### Adjusting the biaxial strain in the (001) plane to obtain the required density in AlGa4InAs6 (Cm)

The question addressed here is which biaxial strain in the (001) plane gives AlGa4InAs6 (Cm) a density of 5.03 g/cm³, to within 0.01 g/cm³. Runs are carried out with PBEsol in the unnamed plane-wave code. The set of permitted settings is limited to 0, +1.2, +2.4 and +3.6 %, and any run must use one of these.

At 0 %, the starting point, the result is 5.12 g/cm³. The value so far is too high. Since stretching a crystal usually lowers its density, the next setting lies on the side this indicates, and +2.4 % gives 4.94 g/cm³.

A straight line through the last two runs reaches the target at about +1.2 %. The nearest available setting is +1.2 %, which gives 5.03 g/cm³. This is within tolerance of the target, so the search ends here.